## Choice of biaxial strain in the (0001) plane to reach a specified density for ZrTiVN3 (P3m1)

The question addressed here is which biaxial strain in the (0001) plane gives ZrTiVN3 (P3m1) a density of 6.33 g/cm³, to within 0.01 g/cm³. Runs are carried out with revTPSS in VASP. Only the settings 0, +0.8, +1.6 and +2.4 % are available for these runs.

At 0 %, the starting point, the result is 6.39 g/cm³. The value so far is too high. Since stretching a crystal usually lowers its density, the next setting lies on the side this indicates, and +0.8 % gives 6.33 g/cm³. This falls within tolerance, so the search is complete after two runs.